**Setting the band gap of NaBr (rock salt) by varying the pressure**

Which pressure gives NaBr (rock salt) a band gap of 4.3 eV, allowing 0.1 eV? The answer comes from calculations with AM05, run in Elk 10.4.9. The crystal structures had been relaxed with PBE before these calculations. Runs can only be done at 0, 2, 4, 6 and 8 GPa. Nothing in between is available.

We start at 0 GPa and obtain 4.1 eV. Run 1 was at an end of the available range. The value was too low. The search continues on the one remaining side. Setting 4 GPa gives 4.5 eV. The linear estimate from the last two runs puts the target near 2.0 GPa. We run at 2 GPa, the closest setting, and obtain 4.3 eV. This lies within the tolerance, and the search ends.